Among 11 crystals of space group Fm-3m that contain fluorine, we searched for one with a density of 3.550 g/cm³, within 0.100 g/cm³, calculating the density with SevenNet-0 in SevenNet 0.13.0 for one candidate at a time.

The previously known mean atomic mass of the candidates is tabulated below.

\begin{tabular}{lr}
\hline
candidate & mean atomic mass (u) \\
\hline
Cs3YbF6 & 68.6 \\
Zr3SnO4F6 & 40.7 \\
Rb3CeF6 & 51.1 \\
K3CoF6 & 29.0 \\
TiSnF6 & 35.1 \\
Cs3CeF6 & 65.3 \\
Rb2GeF6 & 39.7 \\
Na3CeF6 & 32.3 \\
Tl3BiF6 & 93.6 \\
K3CeF6 & 37.1 \\
ZrCoF6 & 33.0 \\
\hline
\end{tabular}

For crystals of space group Fm-3m that contain fluorine, earlier results indicated that the density was mostly higher when the mean atomic mass was higher. The choice of candidates followed this trend. The first candidate was Cs3YbF6, with a calculated density of 4.670 g/cm³. As the result was too high, Rb3CeF6 followed, with a lower mean atomic mass of 51.1 u. It gave 3.468 g/cm³. This crystal was accordingly the one sought, and no further candidates were examined after two runs.